### Finding the pressure that gives CaCrO4 (I4_1/amd) a chosen elastic constant C12

The question here is which pressure sets the elastic constant C12 of CaCrO4 (I4_1/amd) to 40.70 GPa, within 2.00 GPa, and we answer it with PBEsol calculations in VASP 6.6.1. Only the settings 0, 2.5, 5 and 10 GPa are open to calculation.

At 2.5 GPa, the first run yields 32.40 GPa. To find the direction from a value that is too low, we add a run at 10 GPa, which yields 62.19 GPa. The last two runs, joined by a straight line, point to about 4.6 GPa. At 5 GPa, the nearest available setting, the result is 41.90 GPa. The result meets the target within the tolerance, and the search stops after three runs.